Question: at which pressure does the lattice parameter c of Zn3Cd2Te4Se (R3m) reach 52.698 Å, within 0.030 Å? Calculations with Stillinger-Weber in LAMMPS answer it. Runs are available only at 0, 0.5, 1, 1.5 and 2 GPa.

First run: 0 GPa, giving 53.353 Å. The value is too high, and pressure usually shortens the lattice parameters. So 1 GPa comes next. It gives 52.994 Å. The last two runs, joined by a straight line, point to about 1.82 GPa. The closest available setting is 2 GPa, which gives 52.696 Å. This meets the target of 52.698 Å. No further runs.